# Selecting from crystals that contain lead by minimum direct gap

The task is to find, among 13 crystals that contain lead, one whose minimum direct gap is 1.4 eV within 0.1 eV. Calculations use LDA in Quantum ESPRESSO, one crystal at a time. The geometries come from an earlier relaxation with PBE. The candidates and their known mean atomic masses:

| candidate | structure | mean atomic mass (u) |
|---|---|---|
| PbZrO3 | Amm2 | 69 |
| ZnPbTeSe | R3m | 120 |
| Pb8Te3Se3S2 | Pm | 146 |
| PbSe | rock salt | 143 |
| Si2GePbN4O2 | P1 | 42 |
| Sr2Hf3PbO9 | P4/mmm | 71 |
| Pb2SeS | R-3m | 131 |
| Pb2SeS | Pmm2 | 131 |
| CsSnPbI5 | Fmmm | 137 |
| Pb2TeSe | R-3m | 155 |
| HgPb4S5 | I-4m2 | 119 |
| TiCu2PbSe4 | I-4 | 87 |
| Si3PbO8 | Cmmm | 35 |

Earlier results show a pattern for crystals that contain lead. Those with a higher mean atomic mass mostly have a smaller minimum direct gap, which guides the next pick. First: Pb2TeSe, with a minimum direct gap of 0.5 eV. The result falls short, so the search moves to a lower mean atomic mass: ZnPbTeSe (120 u) yields 1.3 eV. That matches the target of 1.4 eV, so this is the crystal sought. The search ends after two runs.